Target: a band gap of 0.81 eV within 0.10 eV, among 11 crystals of space group C2 that contain nitrogen. Each candidate was calculated individually with PBEsol using VASP 6.6.1. Earlier calculations give the following values of the mean nearest-neighbour distance for the candidates.

| candidate | mean nearest-neighbour distance (Å) |
|---|---|
| Zr2Hf2TiAlN6 | 2.132 |
| In4N3F3 | 2.163 |
| MgZn3C4N8 | 1.419 |
| Fe2NCl | 1.950 |
| B5Sb2AsN2 | 1.785 |
| Sc2GaInB2N6 | 1.701 |
| Al4N3F3 | 1.873 |
| Mg3Zn3Ga4N8 | 1.978 |
| YSc2Al3N6 | 2.076 |
| ScIn3Bi2N6 | 2.304 |
| AlBN2 | 1.557 |

Earlier results for crystals of space group C2 that contain nitrogen show that those with a larger mean nearest-neighbour distance mostly have a smaller band gap. This trend guided the choice of candidates.

The calculation for Sc2GaInB2N6, taken first, yields 1.64 eV. This is above the target, so a crystal with a larger mean nearest-neighbour distance was chosen next: Al4N3F3, whose mean nearest-neighbour distance is 1.873 Å. It gives 2.96 eV. The result for Al4N3F3 moved away from the target, contrary to the rule of thumb, so the mean nearest-neighbour distance alone does not determine the outcome. The search was continued. To lower the result, a candidate with a larger mean nearest-neighbour distance was selected: In4N3F3, with 2.163 Å. It gives 0.00 eV. Linear estimate: a mean nearest-neighbour distance of about 2.084 Å. Nearest remaining candidate: YSc2Al3N6, with 2.076 Å. Result: 0.78 eV. The result matches the target of 0.81 eV within the tolerance, so this is the crystal sought.